This record follows a search through 15 crystals that contain indium for a volume per atom of 12.40 Å³, within 0.60 Å³. Each candidate is calculated in turn with r2SCAN, using VASP 6.6.1.

Each candidate's mean atomic mass is known in advance and appears in the table below.

```
candidate  structure  mean atomic mass (u)
InSn          P4/mmm                116.76
Ga3In2As5       Imm2                 81.34
AlGaInAs3         Pm                 72.72
YSc2In2N5       Cmcm                 47.85
InCo4Bi        P-6m2                 93.26
ScIn2BN4        C2/m                 42.68
InS        CsCl type                 73.44
LuInCo2         Pmma                101.91
YAl2InN4        Pmmm                 39.21
Mg2InAgS4      I-42m                 49.94
Al2InBAs4         Cm                 59.91
In2CdSnO6      P-6m2                 55.68
TaInO4          P2/c                 59.96
ScInBi2O6         R3                 67.37
AlIn7As8       P-42m                 89.38
```

The choice is guided by what earlier results show for crystals that contain indium: where the mean atomic mass is higher, the volume per atom is mostly larger as well.

We start with Ga3In2As5. Its volume per atom is 24.93 Å³. Since the result exceeds the target, the next choice is YAl2InN4, whose mean atomic mass of 39.21 u is lower. It yields 11.38 Å³. The last two results, joined by a straight line, suggest a mean atomic mass of about 42.38 u. Among those left, ScIn2BN4 (42.68 u) is closest. The result is 11.01 Å³. This did not go as the rule of thumb suggested: ScIn2BN4 is further from the target. The mean atomic mass is only part of the picture, so we continue. Since the value falls short of the target, YSc2In2N5 was taken next because of its higher mean atomic mass of 47.85 u. The result is 12.67 Å³. The search therefore ends with this crystal.